## A crystal with a set band gap, sought among crystals of three elements

The task is to find, among 14 crystals of three elements, a crystal whose band gap is 1.77 eV, with a tolerance of 0.10 eV. Each candidate is calculated in turn using r2SCAN in GPAW 26.7.0. The following table shows the formation energy of the candidates, as found in earlier calculations.

```
candidate  structure  formation energy (eV/atom)
AlCoGe          Imma                       -0.18
CdGeAs2         Aem2                       -0.12
Sr4IBr7           Cm                       -2.47
Ge2SnN4       P2_1/m                        0.00
Ti3VSi4         Pmmm                       -0.47
Sn4SeS3         Pmmm                       -0.40
K3SbSe4          R3c                       -1.04
ZnSiCl6          P-3                       -1.14
AlInO3           R3c                       -2.50
In4TeS3         P2_1                       -0.62
Nb3Al2Mo3       Pmm2                       -0.25
AlBiO3      P6_3/mmc                       -2.04
Ca3AsF3        Pm-3m                       -2.79
HfSn3O8        I-42m                       -2.23
```

The choice is guided by earlier results for crystals of three elements, in which those with a higher formation energy mostly have a smaller band gap.

The search begins with Ca3AsF3, for which the calculation gives 2.73 eV.

As the result lies above the target, the next choice is AlBiO3, with a higher formation energy of -2.04 eV/atom. It gives 1.73 eV.

This is the crystal that was sought, so the search stops after two runs.